This search looks for the shear strain between [11-20] and [0001] that brings the maximum zone-centre phonon frequency without LO shift of NbN (WC type) to 536 cm⁻¹ within 2 cm⁻¹. All runs use optB88-vdW in CP2K. Runs are possible at 0, +1.2, +2.4 and +3.6 % only, so the answer has to be one of these settings.

Starting at 0 %, the calculation gives 512 cm⁻¹.
A value below the target came from the very first run, which used an extreme setting. Only the settings on the opposite side are left, and +1.2 % is tried next, giving 522 cm⁻¹.
A straight line through the last two runs reaches the target at about +2.9 %. The nearest available setting is +2.4 %, which gives 535 cm⁻¹.
This is within the tolerance, and the search ends after three runs.